Here 14 films with (110) faces are searched for an electron affinity of 3.99 eV, within 0.10 eV, with one candidate at a time calculated by PBE+D3(BJ) in VASP. All structures had first been relaxed with PBE. For each candidate, earlier calculations give the band gap shown in the table.

| candidate | crystal structure | film | band gap (eV) |
|---|---|---|---|
| MgO(110) | rock salt | 10.5 Å | 2.015 |
| Li3As(110) | Fm-3m | 19.5 Å | 1.180 |
| SnSeS(110) | Imma | 13.5 Å | 0.480 |
| LiBiI4(110) | Imma | 12.5 Å | 1.937 |
| GaAs(110) | zinc blende | 10.2 Å | 0.845 |
| Na2HgO2(110) | I4/mmm | 9.8 Å | 1.917 |
| AlCuTe2(110) | I-42d | 8.6 Å | 0.992 |
| ZnSe2(110) | Pa-3 | 9.0 Å | 0.861 |
| LaSO(110) | Cmce | 8.2 Å | 1.950 |
| KAg3Se2(110) | C2/m | 12.7 Å | 1.510 |
| SrCa2F6(110) | Immm | 13.0 Å | 6.484 |
| AgGaS2(110) | I-42d | 4.1 Å | 2.445 |
| Na2LiGaAs2(110) | Cmce | 13.9 Å | 0.709 |
| Na2ClF(110) | P4/mmm | 13.3 Å | 4.972 |

The choice is guided by earlier results for films with (110) faces: in these, a larger band gap mostly comes with a smaller electron affinity. To begin with, AgGaS2(110) is calculated and yields 3.88 eV. The value falls short, so the choice falls on a smaller band gap: MgO(110) (2.015 eV) yields 2.64 eV. With MgO(110), the result moved further from the target, against the guide, so the band gap alone does not settle the matter. The search goes on. With the result below the target, SnSeS(110) is chosen for its smaller band gap of 0.480 eV. It gives 5.35 eV. Linear estimation from the last two results suggests a band gap of about 1.250 eV. Nearest among those left is Li3As(110), with 1.180 eV, which gives 2.75 eV. By a linear estimate from the last two results, the target corresponds to a band gap of about 0.846 eV. The closest remaining candidate, GaAs(110) at 0.845 eV, gives 4.07 eV. Since this is within the tolerance of the target value, this crystal is the one that was looked for, found after five runs.